# Control of density in BiFeO3 (R3c) by biaxial strain in the (0001) plane

At which biaxial strain in the (0001) plane does the density of BiFeO3 (R3c) come to 8.077 g/cm³, within 0.010 g/cm³? This question is addressed by MACE-MPA-0 calculations performed with MACE. The search is restricted to the discrete settings -2.25, -1.5, -0.75 and 0 %.

Starting at 0 %, we obtain 7.910 g/cm³. The present value is too low. Because stretching a crystal usually lowers its density, the appropriate next setting is −0.75 %, and this yields 7.991 g/cm³. A linear estimate based on the last two runs places the target near −1.55 %. The closest setting available is −1.5 %, which yields 8.070 g/cm³. The search is complete: −1.5 % gives 8.070 g/cm³, meeting the target after three runs.